### Finding the biaxial strain in the (001) plane that gives Ti2NiPtSi4 (Pm) a target strain normal to the plane

For Ti2NiPtSi4 (Pm), the biaxial strain in the (001) plane is varied until the strain normal to the plane reaches −0.5 % within 0.1 %. All runs use PET-OMat-S in UPET. Runs are available only at the following settings: -1, -0.5, +0.5 and +1 %.

At −1 %, the first run yields 1.0 %.
−0.5 % is chosen next because the value is too high and a crystal that is stretched in a plane usually gets thinner across it. The calculation returns 0.5 %.
The last two runs define a straight line that meets the target at about +0.50 %. The nearest possible setting, +0.5 %, yields −0.4 %.
The result matches the target −0.5 % within the tolerance, so no further runs are needed.